Search for the biaxial strain in the (001) plane that gives ZrHfSiGeO8 (I-4m2) the wanted minimum direct gap

At which biaxial strain in the (001) plane does the minimum direct gap of ZrHfSiGeO8 (I-4m2) reach 4.56 eV, within 0.01 eV? This was determined with PBE calculations in CP2K. Only the settings 0, +1.2, +2.4 and +3.6 % were accessible in the calculations.

Starting at 0 %, the calculation yields 4.65 eV.

Here the opening run sat at a limit of the range and came out too high. The search therefore turns to the remaining side, where +2.4 % gives 4.54 eV.

A run at +1.2 %, between 0 % and +2.4 %, whose results enclose the target, gives 4.60 eV.

Although 4.56 eV falls between the results for the neighbouring settings +1.2 % and +2.4 %, neither comes within the tolerance. Of the two, +2.4 % is closer, giving 4.54 eV. Interpolating linearly between them places the target at about +2.0 %.